## Finding the strain along [100] under uniaxial stress that gives Y3Sc2InN6 (P2/m) the density I want

To find the strain along [100] under uniaxial stress at which Y3Sc2InN6 (P2/m) has a density of 5.659 g/cm³ (within 0.005 g/cm³), I ran a series of PBE calculations with CP2K 2026.2. We can run the calculation at -1.5, -0.75, 0, +0.75 and +1.5 % and at no other setting.

The search begins at 0 %, which gives 5.706 g/cm³.

At this point the result is too high. We know that stretching a crystal usually lowers its density, so the search moves to +1.5 %, and that run gives 5.658 g/cm³. The result is within the tolerance, which ends the search after two runs.